**Choice of biaxial strain in the (0001) plane for a target volume per atom in Ga2AsBr (R3m)**

At what biaxial strain in the (0001) plane does Ga2AsBr (R3m) have a volume per atom of 28.627 Å³, to within 0.040 Å³? I find out with calculations in VASP, using rev-vdW-DF2. Calculations can be done at -1, -0.5, 0, +0.5 and +1 % and at no other settings.

At 0 % the result is 28.267 Å³.

Because stretching a crystal usually gives it more volume, a value that is too low tells me which side to search. I choose +1 % and obtain 28.626 Å³. This meets the target of 28.627 Å³ within the tolerance, so no further run is needed.